We seek the thickness of a film with (001) faces at which HfGe2 (Cmcm) has a density of states near the Fermi level of 0.590 states/eV per atom, to within 0.010 states/eV per atom. The answer comes from r2SCAN calculations run in GPAW. The accessible settings are limited to 3.8, 5.6, 7.5 and 9.4 Å.

The first setting tried is 7.5 Å. It gives 0.378 states/eV per atom. The value so far falls short of the target. To find the direction, a second run is made at 9.4 Å, which gives 0.319 states/eV per atom. The last step went the wrong way. The next run is therefore at 3.8 Å, on the other side. It gives 0.596 states/eV per atom. This lies within the tolerance of the target, and the search ends.